## Progress report: searching silicon-doped crystals that contain germanium for a chosen change in volume per atom

Using PBEsol in VASP, we calculate the change in volume per atom of 14 silicon-doped crystals that contain germanium one at a time until we find one at -0.550 %, within 0.050 %.

We start from the distance to the site's neighbours of each candidate, which earlier calculations provide:

| candidate | crystal structure | defect | mean distance to neighbours (Å) |
|---|---|---|---|
| Mg2TiGeO6 | R3 | Si-doped, cell of 40 atoms | 1.8282 |
| PdGe | Pnma | Si-doped, cell of 32 atoms | 2.6035 |
| MgTiAu2Ge2 | R3m | Si-doped, cell of 24 atoms | 2.8657 |
| Ti4AlGeC2 | P-6m2 | Si-doped, cell of 32 atoms | 2.8753 |
| YAl2Ge2 | P-3m1 | Si-doped, cell of 30 atoms | 2.4977 |
| BeGeAs2 | R3m | Si-doped, cell of 28 atoms | 2.3829 |
| Zn2AuPtGe2 | R3m | Si-doped, cell of 24 atoms | 2.7871 |
| Mg2GeSnO6 | R3 | Si-doped, cell of 40 atoms | 1.8348 |
| Ge2SnN4 | P2_1/m | Si-doped, cell of 28 atoms | 1.7587 |
| ScAgGe | P-62m | Si-doped, cell of 27 atoms | 2.7439 |
| K2GeF6 | P-3m1 | Si-doped, cell of 54 atoms | 1.7123 |
| ZnCu2GeS4 | I-42m | Si-doped, cell of 40 atoms | 2.1620 |
| PdIrGe | P4/nmm | Si-doped, cell of 24 atoms | 2.4008 |
| YAgGe | P-62m | Si-doped, cell of 27 atoms | 2.8563 |

A useful guide comes from earlier results for silicon-doped crystals that contain germanium: where the distance to the site's neighbours is larger, the change in volume per atom is mostly larger as well. The first candidate is Si-doped BeGeAs2, and its change in volume per atom comes out as -0.636 %. That is too low, so the next candidate should have a larger distance to the site's neighbours. We chose Si-doped YAl2Ge2, whose distance to the site's neighbours is 2.4977 Å, and it gives -0.304 %. Drawing a straight line through the last two results, we expect the target at a distance to the site's neighbours of roughly 2.4126 Å. Si-doped PdIrGe, with 2.4008 Å, is the nearest remaining candidate and gives -0.402 %. The search has ended without a match. Taken together, the results so far and the rule that guided the search place the wanted crystal at distance to the site's neighbours between 2.3829 Å and 2.4008 Å, but none of the untried candidates falls in that range. The nearest result came from Si-doped BeGeAs2, at -0.636 %.